For TiCoSb (half-Heusler), the pressure is sought at which the volume per atom equals 16.22 Å³, with a tolerance of 0.04 Å³. The values are obtained from calculations with PBEsol in VASP. For this purpose, computations are limited to the values 0, 2, 4 and 8 GPa.

The starting point is 0 GPa, which gives 16.41 Å³. It is known that pressure lowers the volume per atom. As the value at this stage is too high, the search proceeds to 4 GPa, which gives 16.02 Å³. A linear estimate based on the last two results places the target near 1.9 GPa. The run is therefore made at 2 GPa, the closest available setting, and yields 16.21 Å³. With this result the target of 16.22 Å³ is met within the tolerance, and the search is complete.